# Locating a crystal with a given entropy at 298 K among crystals of three elements

The task is to find, among 11 crystals of three elements, one with an entropy at 298 K of 37.38 J/(K·mol of atoms) within 0.70 J/(K·mol of atoms). Candidates are calculated one after another using PET-OMAD-S in UPET. The following table gives the known mean atomic mass for each candidate.

```
candidate     structure  mean atomic mass (u)
In4As3N           P-43m                  87.3
NaHF2              R-3m                  15.5
Lu3InN            Pm-3m                 130.7
Na2HF            P4/mmm                  16.5
RbYS2              R-3m                  59.6
YRu2Si2          I4/mmm                  69.4
CaRu2As2         I4/mmm                  78.4
LiNbO3              R3c                  29.6
GaAlN2              R3m                  31.2
MoPbO4           I4_1/a                  61.2
VRuSi      half-Heusler                  60.0
```

Previous work on crystals of three elements shows that a higher mean atomic mass mostly comes with a higher entropy at 298 K, which gives us a sensible order in which to try the candidates. For Na2HF, the first candidate, the calculated entropy at 298 K is 22.51 J/(K·mol of atoms). To bring the value up, we pick a crystal with a higher mean atomic mass: In4As3N, at 87.3 u. This gives 35.47 J/(K·mol of atoms). Too low. A higher mean atomic mass should help, so Lu3InN is next, with a mean atomic mass of 130.7 u. It gives 37.34 J/(K·mol of atoms). The target of 37.38 J/(K·mol of atoms) is met within the tolerance, so this is the crystal we wanted.